Question: at which biaxial strain in the (001) plane does the effective electron mass of SrCaHf2O6 (I-42m) reach 0.791 mₑ, within 0.009 mₑ? The answer is obtained from r2SCAN calculations in VASP 6.6.1. Calculations are available only at -3.6, -2.4, -1.2 and 0 %.

The first run, at -1.2 %, gives 0.837 mₑ. The result lies above the target. To find out which way the value moves, a run at -2.4 % is made, giving 0.898 mₑ. A straight line through the last two results puts the target near -0.3 %. At 0 %, the nearest setting available, the value is 0.793 mₑ. This satisfies the tolerance for the target value 0.791 mₑ, and the search ends after three runs.

Runs are tabulated below in the sequence in which they were performed.

```
strain (%),electron mass (mₑ)
-1.2,0.837
-2.4,0.898
0,0.793
```